Finding the right pressure for a chosen refractive index in AlGaSe5 (I-4)

The question here is which pressure brings the refractive index of AlGaSe5 (I-4) to 3.01, within 0.01. We answer it with r2SCAN calculations in the unnamed code. The possible settings are 0, 0.5, 1, 1.5 and 2 GPa. Runs at other values are not an option.

A first calculation at 0 GPa yields 2.94.

The opening run sat at one end of the range of settings, and its value was too low. With only one direction left to explore, we move to 0.5 GPa, which produces 2.98.

A straight line through the last two runs reaches the target at about 0.87 GPa. The nearest available setting is 1 GPa, which gives 3.01.

This meets the target of 3.01 within the tolerance, so no further runs are needed. In all, the search took three runs.

All of the runs mentioned so far are collected below, in the order they were done.

<table>
<tr><th>pressure (GPa)</th><th>long-wavelength refractive index</th></tr>
<tr><td>0</td><td>2.94</td></tr>
<tr><td>0.5</td><td>2.98</td></tr>
<tr><td>1</td><td>3.01</td></tr>
</table>